**Mean nearest-neighbour distance of GaIn2SeS3 (P3m1) as a function of pressure**

Target: a mean nearest-neighbour distance of 2.4488 Å (within 0.0030 Å) for GaIn2SeS3 (P3m1). The pressure is varied and each setting is calculated with PBE+D3(BJ) in GPAW 26.7.0. The entries for this crystal cover 0, 1.5, 3, 4.5 and 6 GPa and no other settings.

The search begins at 0 GPa with a result of 2.4888 Å. So far the value is too high. It is known that pressure usually brings the atoms closer together. Accordingly 1.5 GPa is tried next and yields 2.4729 Å.

Right direction, not far enough: the next run is at 3 GPa, giving 2.4594 Å. Drawing a straight line through the last two runs puts the target near 4.2 GPa. The closest available setting is 4.5 GPa, which gives 2.4471 Å. The result lies within the tolerance, and the search stops here.